## Tuning the volume per atom of Si3SnC4 (P-43m) by strain along [111] under uniaxial stress

The aim was to find the strain along [111] under uniaxial stress at which the volume per atom of Si3SnC4 (P-43m) came to 11.73 Å³, within 0.01 Å³. The runs used PBE in ABINIT. Only a fixed set of settings was available for the simulations: -1.6, -0.8, 0, +0.8 and +1.6 %.

The first run, at +1.6 %, gave 11.94 Å³. The value so far was too high. Since stretching a crystal usually gives it more volume, the next run used +0.8 %, which gave 11.87 Å³. According to a linear estimate from the last two points, the target lay at about -0.80 %. The run at -0.8 %, the nearest setting, gave 11.72 Å³. That settled it. The result lay within the tolerance, and three runs had been enough.